Here, PBEsol calculations in the unnamed plane-wave code locate the biaxial strain in the (0001) plane that gives Sn2SeS3 (R-3m) a volume per atom of 23.11 Å³ to within 0.09 Å³. Only the settings -2.4, -1.2, 0, +1.2 and +2.4 % are available for this search.

Starting at 0 %, the calculation gives 23.97 Å³. The value so far is too high. Since stretching a crystal usually gives it more volume, the search moves to -1.2 %, which gives 23.52 Å³.

A straight line through the last two runs reaches the target at about -2.3 %. The nearest available setting is -2.4 %, and it gives 23.07 Å³. This lies within the tolerance, so the search stops here.